Which of 14 crystals that contain fluorine comes to a minimum direct gap of 2.997 eV, give or take 0.200 eV? To find out, PBEsol calculations in Quantum ESPRESSO 7.5 are run for one candidate at a time. For each candidate the formation energy is already known from earlier calculations, and these values are collected in the following table.

```
candidate,formation energy (eV/atom)
NaHF2 (R-3m),-2.29
NaLiSb2F12 (R-3m),-2.49
Cs2ClF (R-3m),-2.33
CaLiAlF6 (P312),-3.59
Rb2ClF (P4/mmm),-2.24
BeF2 (P3_121),-3.26
Pb2OF2 (Cmmm),-1.70
CdF2 (rutile),-2.13
BaCaI2F2 (R3m),-2.81
CsS3F (R3m),-0.66
MgF2 (fluorite),-3.45
BaZnF4 (Cmc2_1),-3.11
SrPbI2F2 (R-3m),-2.23
Cs2ClF (P4/mbm),-2.30
```

Among crystals that contain fluorine, a higher formation energy has generally gone together with a smaller minimum direct gap in earlier results, which helps to decide which candidate to try.

The crystal CsS3F comes first, and its minimum direct gap turns out to be 1.708 eV. Since the result lies below the target, the next candidate should have a lower formation energy. The crystal CdF2, with -2.13 eV/atom, gives 2.705 eV. The last two results, taken on a straight line, point to a formation energy of about -2.56 eV/atom, so NaLiSb2F12 is chosen, whose formation energy of -2.49 eV/atom is closest among those left. It gives 4.926 eV. By a linear estimate from the last two results, the target corresponds to a formation energy near -2.18 eV/atom. The closest remaining candidate is SrPbI2F2 (-2.23 eV/atom), which yields 2.995 eV. This result lies within the tolerance, and the crystal is the one sought.